# Matching the minimum optical phonon frequency to a target across crystals that contain iodine

Among 12 crystals that contain iodine, which reaches a minimum optical phonon frequency of 12 cm⁻¹ to within 3 cm⁻¹? Unnamed-code calculations with PBEsol, one candidate at a time, will tell. Table: bulk modulus of each candidate, from earlier calculations.

| candidate | bulk modulus (GPa) |
|---|---|
| K2Na2I2O (I4/mmm) | 18 |
| Na3CrI6 (P-31c) | 14 |
| BaInIO2 (Cmcm) | 34 |
| FePI (Pmn2_1) | 104 |
| Cs4ZrHfI12 (R-3m) | 11 |
| In4I2BrCl (Cm) | 21 |
| RbLuAsI (R3m) | 29 |
| InI (Cmcm) | 21 |
| TlAg2I3 (Cmcm) | 17 |
| Th2SbIO2 (P4mm) | 77 |
| K3I2Cl (P-3m1) | 14 |
| K2Na3I5 (I4/mmm) | 14 |

Among crystals that contain iodine, a higher bulk modulus has mostly gone with a higher minimum optical phonon frequency in earlier results, and the search uses this.

We start with TlAg2I3 and obtain 18 cm⁻¹. Since that is too high, Cs4ZrHfI12, with a lower bulk modulus of 11 GPa, is next. Result: 13 cm⁻¹. This is the crystal that was looked for. Total: two runs.